In this example we search among 10 films with (100) faces. The goal is an ionisation energy of 5.313 eV, within 0.070 eV. We run PBEsol calculations in GPAW, one candidate after another.

Earlier calculations give the band gap of each candidate. The table below lists these values.

```
candidate       crystal structure             film  band gap (eV)
TlS(100)                   I4/mcm            3.8 Å          0.983
Sr2HfTiO6(100)               I4/m           11.2 Å          3.054
AlBN2(100)                 Pmn2_1           12.7 Å          2.818
Si5C(100)                   I-4m2  3.6 Å, H-capped          0.825
HfSiO4(100)               P-42_1m            6.7 Å          3.457
GaInS2(100)                Pmn2_1            7.6 Å          1.038
PbTe(100)               NiAs type            8.9 Å          0.549
Al5AsP4(100)                  I-4            8.7 Å          0.527
CaTiO3(100)                  Pnma            5.4 Å          3.076
BaHCl(100)                 P4/nmm           10.9 Å          3.299
```

Here is a useful pattern from earlier results. Among films with (100) faces, the ionisation energy is mostly higher when the band gap is larger. This guides the search.

The search starts at GaInS2(100). There the ionisation energy is 5.786 eV. The value lies above the target. The next candidate should have a smaller band gap. Al5AsP4(100) has 0.527 eV, and it gives 5.267 eV. Here we have found the crystal we were looking for. No more candidates need checking.